Calculations with GPAW, using PBEsol, are employed to determine the strain along [001] under uniaxial stress at which the volume per atom of ZnSe (zinc blende) equals 22.24 Å³ to within 0.01 Å³. Calculations are, however, available only at -2.4, -1.6, -0.8 and 0 %, so the answer must be drawn from these settings alone.

We begin at -0.8 %, which gives 22.27 Å³. It is known that stretching a crystal usually gives it more volume. As the result obtained so far is too high, the search moves accordingly to -1.6 %, where the value is 22.22 Å³. No setting meets the requirement. The target of 22.24 Å³ lies between the results for -1.6 % and -0.8 %, which are neighbouring settings, but neither result is within the tolerance. The closer of the two is -1.6 %, with 22.22 Å³. Linear interpolation between them reaches the target at about -1.28 %.